For AlAgS2 (P3m1), the share of Al replaced by Ga is sought at which the volume per atom equals 18.05 Å³ within 0.02 Å³. The search uses PBEsol as implemented in the unnamed plane-wave code. It should be borne in mind that the workflow permits runs at 0, 33.3, 66.7 and 100 % alone.

Run one is made at 100 % and gives 18.35 Å³. The first run was made at one end of the range of settings, and its value came out too high. Only settings on one side of it therefore remain, so 66.7 % was run next, giving 18.20 Å³. On a linear estimate from the two most recent runs, the target lies near 33 %. A run at 33.3 %, the nearest available setting, gives 18.04 Å³. With this the target of 18.05 Å³ is met to within tolerance, and no further runs are needed.